I ask at which strain along [010] under uniaxial stress the density of AlGaIn8As10 (Cm) reaches 5.359 g/cm³, within 0.005 g/cm³, and answer this with PET-OMAD-S calculations in UPET. I could only run calculations at -2, -1, 0, +1 and +2 %, so the answer is restricted to these settings.

My first run, at 0 %, gives 5.407 g/cm³.

At this point my result was too high. It is known that stretching a crystal usually lowers its density, so the next setting I chose was +1 %, and it yielded 5.383 g/cm³.

A straight line through the last two runs reaches the target at about +2.0 %. The nearest available setting is +2 %, which gives 5.362 g/cm³.

The result agrees with 5.359 g/cm³ within the tolerance, which concluded the search. In total I made three runs.